**The effective hole mass of crystals that contain bromine: finding a match to a target**

One at a time, 8 crystals that contain bromine are calculated with PBEsol in CP2K until one has an effective hole mass of 0.646 mₑ, within 0.050 mₑ.

Known values of band gap from earlier calculations:

| candidate | band gap (eV) |
|---|---|
| SnPbBr2O (Immm) | 1.26 |
| SrCa2AsBr3 (P4/mmm) | 1.17 |
| Cs2BrCl (P4/mmm) | 4.52 |
| CsSnBrCl2 (P4/mmm) | 0.51 |
| Cs3I2Br (C2/m) | 3.69 |
| Sr2CaAsBr3 (P4/mmm) | 1.25 |
| Cs2TeBrCl5 (I4mm) | 2.32 |
| CsBaBr3 (Pnma) | 4.15 |

The choice is guided by earlier results for crystals that contain bromine: where the band gap is larger, the effective hole mass is mostly larger as well.

The search starts with SrCa2AsBr3: 0.290 mₑ.

That is too low, so a crystal with a larger band gap comes next: Cs2TeBrCl5, with 2.32 eV. It gives 1.973 mₑ.

Linear estimate from the last two results: a band gap of about 1.41 eV. Next is SnPbBr2O, nearest at 1.26 eV, giving 0.647 mₑ.

This crystal is the one looked for, found after three runs.